The task: find, among 8 crystals that contain bismuth, a crystal whose minimum direct gap is 1.7 eV within 0.1 eV. We run PBE in CP2K 2026.2, one candidate at a time. The atoms sit where a prior r2SCAN+rVV10 relaxation put them.

We already have the mean atomic mass of each candidate, shown below.

<table>
<tr><th>candidate</th><th>mean atomic mass (u)</th></tr>
<tr><td>GeBiSb3Te7 (P3m1)</td><td>128</td></tr>
<tr><td>TaSn2BiO6 (Pmm2)</td><td>72</td></tr>
<tr><td>TaPb2BiO6 (Pmm2)</td><td>90</td></tr>
<tr><td>GeBiSb3S7 (P3m1)</td><td>73</td></tr>
<tr><td>Bi4Sb2Te8S (C2/m)</td><td>142</td></tr>
<tr><td>Sr2TaBiO6 (Pmm2)</td><td>66</td></tr>
<tr><td>SnBiSbTe4 (C2/m)</td><td>137</td></tr>
<tr><td>GeBiSb3Se7 (P3m1)</td><td>100</td></tr>
</table>

Earlier results for crystals that contain bismuth show that those with a higher mean atomic mass mostly have a smaller minimum direct gap. We use this to choose the next candidate.

The first candidate is Sr2TaBiO6, and its minimum direct gap comes out as 2.1 eV.

That is too high, so the next pick has a higher mean atomic mass: TaPb2BiO6, at 90 u. It gives 1.5 eV.

A straight line through the last two results puts the target at a mean atomic mass of about 82 u. The nearest remaining candidate is GeBiSb3S7, at 73 u, and it gives 0.5 eV.

Against the rule of thumb, GeBiSb3S7 landed further from the target. The mean atomic mass clearly is not the whole story, so we keep going. Since that is too low, we choose TaSn2BiO6, with a lower mean atomic mass of 72 u, and obtain 1.6 eV.

So this crystal is the one we were looking for.